**A target elastic constant C11 among crystals that contain barium**

Below, 12 crystals that contain barium are examined one at a time until one has an elastic constant C11 within 9.0 GPa of 322.5 GPa. Each elastic constant C11 is calculated with PBEsol in the unnamed plane-wave code.

For each candidate, the mean nearest-neighbour distance from earlier calculations is as follows.

| candidate | structure | mean nearest-neighbour distance (Å) |
|---|---|---|
| BaTi2PbO6 | Fm-3m | 2.14 |
| BaAl2AuGe | I4mm | 2.73 |
| Ba3In2Cl2O5 | I4/mmm | 2.43 |
| Ba3ZrTi2O9 | P-3m1 | 2.15 |
| Ba2NbInO6 | P4/mmm | 2.17 |
| Ba2Ag2BiP | P-6m2 | 2.96 |
| Ba2InOsO6 | Fm-3m | 2.17 |
| BaSrHf2O6 | Fm-3m | 2.24 |
| Ba2TaRuO6 | P4/mmm | 2.14 |
| Ba2TaSbO6 | P4/mmm | 2.22 |
| Ba8Bi4H2O | I4/mmm | 2.93 |
| Ba2TaGaO6 | Fm-3m | 2.17 |

In earlier results for crystals that contain barium, the elastic constant C11 was mostly lower when the mean nearest-neighbour distance was larger. The next candidate is chosen with this in mind. For the first candidate, BaAl2AuGe, the elastic constant C11 comes out as 110.6 GPa. Since the value falls short of the target, BaTi2PbO6 was taken next because of its smaller mean nearest-neighbour distance of 2.14 Å. The result is 316.4 GPa. The search therefore ends with this crystal.